For Mn3Pt2W3 (P-6m2), we vary the biaxial strain in the (11-20) plane until the volume per atom matches 13.7 Å³ within 0.1 Å³. All runs use PBE in CP2K. The available settings are limited to -3, -1.5, 0, +1.5 and +3 %.

The first run, at 0 %, gives 14.1 Å³. So far the result is too high. From physics, stretching a crystal usually gives it more volume. This points to −3 %, and the run gives 13.7 Å³. This satisfies the tolerance, and the search concludes.